We have 9 crystals of three elements and want one whose Debye temperature is 386.13 K, give or take 10.00 K. The Debye temperature is calculated with PBEsol in VASP, one candidate at a time. For each candidate, the mean nearest-neighbour distance is known from calculations done before. The values are:

```
candidate         mean nearest-neighbour distance (Å)
Ga5InN6 (P4/mmm)                                 2.07
MgTaPt2 (P4/mmm)                                 2.78
Ti3CoSi8 (Pm-3m)                                 2.32
Al6P5N (P31m)                                    2.17
HfGeSe (P4/nmm)                                  2.71
LuZrN2 (R-3m)                                    2.29
Si5SnN8 (F-43m)                                  1.86
YAlO3 (R-3)                                      1.97
Sr4TeSe3 (Pm-3m)                                 3.16
```

For crystals of three elements, past results suggest that a lower Debye temperature usually comes with a larger mean nearest-neighbour distance. We pick candidates with that in mind.

Starting with Sr4TeSe3, we get a Debye temperature of 249.24 K. The result is below the target, so the next pick has a smaller mean nearest-neighbour distance. That is MgTaPt2, with 2.78 Å, and it gives 328.31 K. Too low. Going to a smaller mean nearest-neighbour distance, we tried HfGeSe (2.71 Å) and got 353.15 K. That is too low, so we moved to a crystal with a smaller mean nearest-neighbour distance: Ti3CoSi8, at 2.32 Å. It gives 382.59 K. That does it. Ti3CoSi8 gives 382.59 K, which meets the target of 386.13 K, after four runs in total.